## Searching crystals of four elements for a given minimum optical phonon frequency

Here 8 crystals of four elements are searched for a minimum optical phonon frequency of 56.8 cm⁻¹, within 3.0 cm⁻¹. PET-OMat-S runs in UPET take them one after another.

Candidates and their bulk modulus, from earlier calculations:

```
candidate,structure,bulk modulus (GPa)
ZrCr2MoN4,P3m1,231.22
La2VAlO6,P4/mmm,173.57
Ru2Sb2TeS,P2_1,117.39
Zr2TaMoB8,Pmmm,256.89
AlGaSbN,Pmc2_1,76.58
Al3Ga3Sb2N4,Cm,110.83
Mn3WAs2P2,Pm,124.99
IrRu2MoO8,Cmm2,233.32
```

In earlier results on crystals of four elements, bulk moduli and minimum optical phonon frequencies mostly rise together: a higher bulk modulus, a higher minimum optical phonon frequency. That guides the choice.

Starting with IrRu2MoO8 gives 173.2 cm⁻¹. The last result is above the target, so the search moves to a lower bulk modulus. AlGaSbN, with 76.58 GPa, gives 40.1 cm⁻¹. A straight line through the last two results puts the target at a bulk modulus of about 96.25 GPa. Closest among those left is Al3Ga3Sb2N4 (110.83 GPa), which gives 94.0 cm⁻¹. No match was found. Given the rule that guided the search and the values found so far, the bulk modulus of the wanted crystal should fall between 76.58 GPa and 110.83 GPa. Every untried candidate lies outside that range. The nearest value came from AlGaSbN, at 40.1 cm⁻¹.